Selection of a crystal by formation energy from crystals that contain molybdenum

Which of 10 crystals that contain molybdenum had a formation energy of −0.590 eV/atom, to within 0.010 eV/atom, was determined by calculating one candidate at a time with PBE+D3(BJ) in VASP.

The following table gives the mean nearest-neighbour distance of the candidates, as found in earlier calculations.

| candidate | mean nearest-neighbour distance (Å) |
|---|---|
| Mo3SnSe4S4 (Pmm2) | 2.471 |
| TaMoS4 (C2/m) | 2.421 |
| ReMo3Se4S4 (Pm) | 2.440 |
| WMoSeS3 (Pm) | 2.422 |
| W3MoSe4S4 (Pm) | 2.447 |
| Ta2Mo2Te3Se5 (P3m1) | 2.631 |
| Mo4Se7S (Cm) | 2.495 |
| Mo3Te2S4 (Cm) | 2.467 |
| Pt2Mo2Te3Se5 (P3m1) | 2.592 |
| Mo4Te2Se5S (P3m1) | 2.542 |

Among crystals that contain molybdenum, a larger mean nearest-neighbour distance had mostly gone with a higher formation energy in earlier results, and the candidates were chosen accordingly.

Calculation began with W3MoSe4S4, whose formation energy came out at −0.770 eV/atom. Since the value was below the target, the search moved to a larger mean nearest-neighbour distance with Mo4Se7S, at 2.495 Å, which gave −0.718 eV/atom. From the last two results, a straight line gave a mean nearest-neighbour distance of roughly 2.613 Å for the target. Ta2Mo2Te3Se5, with 2.631 Å, was nearest among those left and gave −0.534 eV/atom. The linear estimate from the last two results pointed to a mean nearest-neighbour distance of about 2.590 Å, and Pt2Mo2Te3Se5, whose mean nearest-neighbour distance was 2.592 Å, came closest of the remaining crystals. It gave −0.224 eV/atom. Against the rule of thumb, the result for Pt2Mo2Te3Se5 lay further from the target than before. The mean nearest-neighbour distance thus did not account for everything, and the search proceeded. A result that high called for a smaller mean nearest-neighbour distance. The next candidate, Mo4Te2Se5S, with a mean nearest-neighbour distance of 2.542 Å, gave −0.593 eV/atom. With this result, the crystal that had been sought was found after five runs.